Which of 11 crystals of space group P3m1 that contain sulfur has a volume per atom of 27.24 Å³, within 0.30 Å³? To answer this, the volume per atom of one candidate after another is calculated with PET-OMat-S in UPET.

The mean atomic mass is already known for each candidate and is listed in the following table.

```
candidate	mean atomic mass (u)
Mg3Cd4HgSe4S4	73
Mg2Cd4Te3S3	81
Mg8Te3SeS4	49
Hg6TeSeS4	128
Mn2NiSeS2	52
Zn2Hg2Te2SeS	112
Mg8SeS7	31
Cd2TeS	96
MgZn2HgS4	60
CdZnS2	60
Zn4Te2SeS	78
```

In earlier results for crystals of space group P3m1 that contain sulfur, candidates with a higher mean atomic mass have mostly had a larger volume per atom. This is used here to narrow the choice.

The first candidate is Zn2Hg2Te2SeS, and its volume per atom comes out as 29.13 Å³. To bring the value down toward the target, we move to a lower mean atomic mass with Cd2TeS, whose mean atomic mass is 96 u. Its result is 31.04 Å³. The calculation for Cd2TeS did not follow the rule of thumb, as its result lies further from the target. The mean atomic mass is thus only a rough guide, and the search proceeds. To bring the value down toward the target, we move to a lower mean atomic mass with Mg3Cd4HgSe4S4, whose mean atomic mass is 73 u. Its result is 26.95 Å³. This is the crystal the search was looking for, so no further candidates need to be checked.